For YSc3B2N6 (Cm), the biaxial strain in the (100) plane is sought that yields a density of 3.196 g/cm³, with a tolerance of 0.007 g/cm³. Answers are obtained from PET-OMAD-S calculations carried out with UPET. The set of settings at which runs were possible comprises -3, -2, -1 and 0 % and no others.

The search starts at -2 % and returns 3.241 g/cm³. The value obtained so far is too high. Since stretching a crystal usually lowers its density, the next run used 0 %, which gave 3.154 g/cm³. The straight line through the preceding two runs meets the target at roughly -1.0 %. At the nearest available setting, -1 %, the result is 3.198 g/cm³. The result agrees with the target of 3.196 g/cm³ within the tolerance, which concludes the search.